Problem: among 8 crystals of space group Fd-3m, find one with a density within 0.20 g/cm³ of 7.35 g/cm³. Method: SevenNet-l3i5+D3(BJ), in SevenNet 0.13.0, calculating one candidate after another. The mean atomic mass is already known for every candidate, as listed below.

| candidate | mean atomic mass (u) |
|---|---|
| P2O3 | 22 |
| Bi2O3 | 93 |
| Zr3N4 | 47 |
| Si3N4 | 20 |
| TiO2 | 27 |
| Sn2Bi2O7 | 70 |
| Y2Hf2O7 | 59 |
| Y2Ti2O7 | 35 |

We can be guided by a trend seen before in crystals of space group Fd-3m: those with a higher mean atomic mass mostly have a higher density.

We start with Y2Ti2O7. The calculation gives 4.93 g/cm³. The result is below the target. The next candidate should have a higher mean atomic mass, so we take Y2Hf2O7 (59 u) and obtain 7.49 g/cm³. Since this crystal meets the target, the search is finished after two runs.